Aim: the pressure that brings the c-axis product of resistivity and mean free path of Ba2N (R-3m) to 98.3 ×10⁻¹⁶ Ω m², within 6.0 ×10⁻¹⁶ Ω m². Method: r2SCAN in VASP. My calculations are restricted to the settings 0, 0.5, 1 and 2 GPa, so I cannot evaluate any value in between.

My first calculation is at 0 GPa, with a result of 213.5 ×10⁻¹⁶ Ω m². Because the starting setting was already at the edge of the range and its result was too high, the search can only move in one direction. I take 0.5 GPa and obtain 172.2 ×10⁻¹⁶ Ω m². From a straight line through the last two results, I expect the target near 1.39 GPa. At 1 GPa, the nearest setting I can use, the result is 128.3 ×10⁻¹⁶ Ω m². The last step went the right way, but not far enough. I go on to 2 GPa and obtain 99.7 ×10⁻¹⁶ Ω m². With this the target is met, and I close the search after four runs.